# Finding the biaxial strain in the (0001) plane that gives Si3Ge3N8 (P-6) a target density

Goal: the biaxial strain in the (0001) plane at which Si3Ge3N8 (P-6) has a density of 4.390 g/cm³, within 0.010 g/cm³. Calculations with PBEsol in VASP 6.6.1. Runs are possible only at -3, -2, -1 and 0 %.

Start at 0 %, giving 4.323 g/cm³. The result so far is too low, and stretching a crystal usually lowers its density. -2 % is therefore next and gives 4.459 g/cm³. By a linear estimate the target lies at about -1.0 %. Next run at -1 %, the nearest setting: 4.391 g/cm³. This lies within tolerance. No further runs are needed.

The table lists each run in sequence.

| strain (%) | density (g/cm³) |
|---|---|
| 0 | 4.323 |
| -2 | 4.459 |
| -1 | 4.391 |